The search covers 14 crystals that contain cadmium, looking for one with a minimum direct gap of 0.53 eV, within 0.09 eV. Each candidate is calculated separately with PBE in SIESTA 5.4.2. All geometries had first been relaxed with PBEsol, a different method from the one used here.

What is known in advance is the mean atomic mass of each candidate, given in the following table.

| candidate | mean atomic mass (u) |
|---|---|
| MgZn2CdS4 (P3m1) | 49 |
| La2CdSnO6 (P2_1/c) | 60 |
| Zn5CdTe5S (P3m1) | 92 |
| Cd3HgTe3Se (R3m) | 125 |
| MgCd4Se5 (I-4m2) | 87 |
| InCdSbS4 (I-4) | 68 |
| Cd8Te3Se5 (P3m1) | 105 |
| MgCd4Te5 (I-4m2) | 111 |
| Sr2CdWO6 (Fm-3m) | 57 |
| Cd6SeS5 (P3m1) | 76 |
| Cd2SnO4 (spinel) | 58 |
| Ga2CdS4 (I-4) | 54 |
| ZnCdSn2O6 (R3) | 51 |
| Zn4CdO5 (Cm) | 45 |

A pattern from earlier results for crystals that contain cadmium helps here: those whose mean atomic mass is higher mostly have a minimum direct gap that is smaller.

Calculated first, MgZn2CdS4 yields a minimum direct gap of 2.11 eV.

That is too high, so the next candidate should have a higher mean atomic mass: Zn5CdTe5S, at 92 u. It gives 0.48 eV.

That is close enough to the target to end the search, after two runs, with this crystal.